### Screening point defects in crystals that contain scandium for a given defect formation energy

The aim is to find, among 11 point defects in crystals that contain scandium, one whose defect formation energy equals −1.91 eV within 0.40 eV. Candidates are calculated one at a time with PET-OMat-S, using UPET. The following table lists the outward shift of the neighbours of the candidates, taken from earlier calculations.

```
candidate,crystal structure,defect,mean outward shift of neighbours (Å)
ScSbTe2Se,R3m,"Te vacancy (next to 3 Sc), −1% biaxial strain in the (0001) plane, cell of 34 atoms",0.29
ScNbInC,P-6m2,"C vacancy, cell of 31 atoms",0.05
ScNi2Si2,I4/mmm,"Ni vacancy, cell of 24 atoms",-0.23
ScTiN2,Pmmn,"N vacancy (next to 4 Sc and 2 Ti), cell of 31 atoms",0.07
Sc3AlN4,Pmmm,"Sc-on-Al antisite, +0.75% biaxial strain in the (100) plane, cell of 32 atoms",0.06
Sc4AlN5,C2/m,"Sc vacancy (site 1 of 2), cell of 29 atoms",0.13
ScCo2,cubic Laves,"Co vacancy, cell of 23 atoms",-0.01
ScAlGa2N4,P3m1,"Al-on-Ga antisite (site 1 of 2), cell of 32 atoms",-0.05
ScTaFe3Pt3,P-4m2,"Fe-on-Pt antisite (next to 4 Fe, 4 Pt and 4 Sc), −1% biaxial strain in the (001) plane, cell of 32 atoms",-0.02
ScAl2GaO6,R3,"Al-on-Ga antisite, cell of 40 atoms",-0.06
Sc2AlN3,P-3m1,"Al vacancy, cell of 47 atoms",0.11
```

The choice of candidates follows a trend from earlier results for point defects in crystals that contain scandium: a larger outward shift of the neighbours mostly comes with a higher defect formation energy. We start with the Al-on-Ga antisite in ScAl2GaO6, which gives −2.98 eV. Being below the target, the result calls for a larger outward shift of the neighbours. The next candidate, the Fe-on-Pt antisite in ScTaFe3Pt3 at −0.02 Å, gives 1.79 eV. Linear estimation from the last two results points to an outward shift of the neighbours of about −0.05 Å. We take the Al-on-Ga antisite in ScAlGa2N4, whose outward shift of the neighbours of −0.05 Å is the closest available, and obtain −1.81 eV. This matches the target of −1.91 eV, so the search ends with this crystal.